Finding a crystal with a chosen volume per atom among crystals of space group P4/mmm

The task is to pick from 10 crystals of space group P4/mmm the one whose volume per atom comes within 0.10 Å³ of 14.19 Å³. Calculations with PBE in VASP are run for one candidate at a time.

Before any calculation, the mean atomic mass of all candidates is known. It is listed below.

| candidate | mean atomic mass (u) |
|---|---|
| Ti3GeO8 | 28.7 |
| Ba2VInO6 | 53.6 |
| Ba2MnSnO6 | 54.4 |
| Ti2Ta2Co5Ni | 81.1 |
| Y2TiCoO6 | 38.1 |
| HfSn2Pb3O9 | 78.8 |
| NbIn3Ni12 | 71.4 |
| ZrHfSi2 | 81.5 |
| BaAl2PbO6 | 49.4 |
| LiZr2SbO6 | 40.7 |

Among crystals of space group P4/mmm, earlier results show that a higher mean atomic mass mostly goes with a larger volume per atom. This trend helps us decide which candidate to try next.

We start with LiZr2SbO6, for which the calculation gives 13.95 Å³. The value lies below the target, so the next candidate should have a higher mean atomic mass. We take BaAl2PbO6, with 49.4 u, and obtain 11.58 Å³. Contrary to our rule of thumb, BaAl2PbO6 takes us further from the target. Clearly the mean atomic mass does not decide everything, and the search goes on. We are below the target and therefore move to a higher mean atomic mass. For NbIn3Ni12, at 71.4 u, we find 12.82 Å³. We are below the target and therefore move to a higher mean atomic mass. For ZrHfSi2, at 81.5 u, we find 19.41 Å³. The straight line through the two latest results meets the target at a mean atomic mass of about 73.5 u. Among the remaining crystals HfSn2Pb3O9, with 78.8 u, is closest, and its result is 14.14 Å³. With this result the search ends, since the crystal matches the target of 14.19 Å³.